At which strain along [0001] under uniaxial stress does the density of GaInN2 (P3m1) come to 6.478 g/cm³, within 0.006 g/cm³? Calculations with AM05 in Quantum ESPRESSO answer this. The settings that can be run are -1.2, 0, +1.2 and +2.4 %, and nothing in between.

The first run, at 0 %, gives 6.560 g/cm³.

So far the result is too high, and it is known that stretching a crystal usually lowers its density. The search therefore continues with +2.4 % and obtains 6.480 g/cm³.

This result lies within the tolerance, and the search ends here.